Setting the biaxial strain in the (110) plane to match a wanted volume per atom for CuPd (CsCl type)

The question here is at which biaxial strain in the (110) plane the volume per atom of CuPd (CsCl type) reaches 13.206 Å³, within 0.030 Å³. We answer it with PBEsol calculations in the unnamed code. The settings available for a run are -1.5, 0, +1.5 and +3 %, and nothing in between.

To begin, we calculate at 0 %. The result is 12.986 Å³. The result so far is too low. Since stretching a crystal usually gives it more volume, the next run moves to +3 %, which gives 13.413 Å³. A straight line through the last two runs reaches the target at about +1.5 %. The nearest available setting is +1.5 %, which gives 13.203 Å³. This meets the target within the tolerance. The search took three runs in total.